Target volume per atom of TiTaCo8Cu2 (R3m): scan over strain along [0001] under uniaxial stress

Calculations with PBEsol in the unnamed code were run for TiTaCo8Cu2 (R3m) to find the strain along [0001] under uniaxial stress giving a volume per atom of 11.34 Å³, within 0.01 Å³. Runs were limited to -3, -2, -1 and 0 %, and the answer was sought among these settings only.

The first run, at 0 %, gave 11.47 Å³. So far the value had been too high. It is established that stretching a crystal usually gives it more volume, so -2 % was chosen for the next run, and it gave 11.38 Å³. A straight line through the last two runs reached the target at about -2.9 %. The nearest available setting was -3 %, which gave 11.34 Å³. This met the requirement, and no further runs were made.

All runs made so far are collected in the following table in the order they were carried out.

```
strain (%)  volume per atom (Å³)
0                          11.47
-2                         11.38
-3                         11.34
```